To find the strain along [1-100] under uniaxial stress for which the density of Cs3BiSbBr9 (P3m1) is 4.136 g/cm³ (within 0.005 g/cm³), I ran a series of PBE calculations in VASP. Only -2.4, -1.2, 0, +1.2 and +2.4 % can be used as settings.

I started at −2.4 %, which gives 4.182 g/cm³. I found the value to be too high. As stretching a crystal usually lowers its density, the next setting to try was −1.2 %, and it gave 4.161 g/cm³. A straight line through the last two runs reaches the target at about +0.2 %. The nearest available setting is 0 %, which gives 4.138 g/cm³. That is close enough to the target of 4.136 g/cm³, and no further runs were needed.